This section describes a search over 9 films with (111) faces that contain palladium. The target is a surface energy of 0.81 J/m², with a tolerance of 0.04 J/m², and each surface energy is computed with MACE-MPA-0 in MACE 0.3.16, one candidate at a time. From earlier calculations, the mean nearest-neighbour distance of each candidate is already known. The values are listed below.

```
candidate   crystal structure    film  mean nearest-neighbour distance (Å)
PdRu3(111)         Cu3Au type  17.5 Å                                2.649
Pd(111)                   fcc  17.9 Å                                2.800
Ag3Pd(111)         Cu3Au type  11.8 Å                                2.866
PdTe2(111)               Pa-3   7.6 Å                                2.681
FePd3(111)         Cu3Au type   9.0 Å                                2.693
Ni3Pd(111)         Cu3Au type   6.3 Å                                2.505
Fe3Pd(111)         Cu3Au type   6.5 Å                                2.570
PdPt3(111)         Cu3Au type   4.6 Å                                2.778
TiPd3(111)         Cu3Au type   8.9 Å                                2.618
```

In films with (111) faces that contain palladium, as earlier results show, the surface energy mostly decreases as the mean nearest-neighbour distance becomes larger. This served as our guide in the search.

1. For PdPt3(111), the first candidate, the calculated surface energy is 1.56 J/m².
2. The result is above the target. We therefore pick Ag3Pd(111), whose mean nearest-neighbour distance is larger at 2.866 Å, and obtain 0.84 J/m².

This is within the tolerance of the target value, so this crystal is the one we wanted and no further candidates need to be checked.